### Screening crystals that contain gallium by their formation energy

Here we search 11 crystals that contain gallium for one whose formation energy comes to 0.52 eV/atom within 0.10 eV/atom. Calculations with PBE in VASP are run for one candidate at a time.

The following table gives, for each candidate, the mean nearest-neighbour distance found in earlier calculations.

```
candidate     structure  mean nearest-neighbour distance (Å)
Lu2GaInO6         P-6m2                                2.070
Ga2Ni3Sb2          C2/m                                2.442
Al4GaIn2As7        Imm2                                2.507
YGa3N4            Pm-3m                                2.256
GaSi3             Fm-3m                                2.732
LuGaAg2O4            P1                                2.074
GaInCuO4            R3m                                1.998
AlGaSbAs     I2_12_12_1                                2.546
AlGaBiP            Ima2                                2.500
Ga5AsP4              Cm                                2.392
AlGaFe2F10         C2/m                                1.868
```

A useful guide here comes from earlier results for crystals that contain gallium. In these, a larger mean nearest-neighbour distance is mostly found together with a higher formation energy, and we chose candidates accordingly.

First we calculate GaInCuO4, which gives −1.32 eV/atom.

That is too low. The next candidate should have a larger mean nearest-neighbour distance, so we choose AlGaBiP, with 2.500 Å, and obtain −0.11 eV/atom.

Since we are below the target, we look for a larger mean nearest-neighbour distance. For GaSi3 it is 2.732 Å, and the result is 0.47 eV/atom.

This crystal is therefore the one we set out to find, with 0.52 eV/atom as the target, and no further candidates needed checking.